The minimum direct gap of GaInN2 (P3m1) is to be brought to 2.17 eV, within 0.01 eV. The required pressure is found by runs with PBE0@PBE, done in GPAW 26.7.0. A separate method, PBEsol, was used earlier to relax the structures. Calculations can be carried out at 0, 3, 6 and 9 GPa, and at no other settings.

The search is started at 0 GPa. The result is 2.00 eV.

Too low a value was returned by the first run. That run had been made at an extreme setting. For this reason the remaining candidates all lie on one side, and 3 GPa is taken next. The result is 2.08 eV.

The last two runs are joined by a straight line. It meets the target at about 6.4 GPa. At 6 GPa, the nearest setting, 2.17 eV is found.

The result is close enough to 2.17 eV, and the search is complete.

For reference, the runs are tabulated below in the sequence in which they were performed.

| pressure (GPa) | minimum direct gap (eV) |
|---|---|
| 0 | 2.00 |
| 3 | 2.08 |
| 6 | 2.17 |